We ask at which thickness of a film with (100) faces the surface energy of TaAsP (C2/m) reaches 1.21 J/m², within 0.02 J/m². We answer this with PET-OMat-S calculations in UPET 0.3.1. Calculations are available only at 4, 8, 11.9 and 15.9 Å.

The initial setting is 11.9 Å. It yields 1.30 J/m². This value is too high. One run does not show the direction, so we try 8 Å. It gives 1.20 J/m². This agrees with the target within the tolerance, and the search ends.